GeSe (R3m): determination of the biaxial strain in the (0001) plane that yields a target maximum zone-centre phonon frequency without LO shift

This section describes a search for the biaxial strain in the (0001) plane that brings the maximum zone-centre phonon frequency without LO shift of GeSe (R3m) to 107 cm⁻¹, with a tolerance of 1 cm⁻¹. All runs use PBEsol in GPAW. Only the settings -1, 0, +1 and +2 % are available for runs.

The first run is made at 0 % and gives 116 cm⁻¹.

Because a single run gives no indication of how the setting should be changed to lower the value, a second run is performed at +1 %. The result is 107 cm⁻¹.

This result is accepted as within the tolerance, and the search is concluded.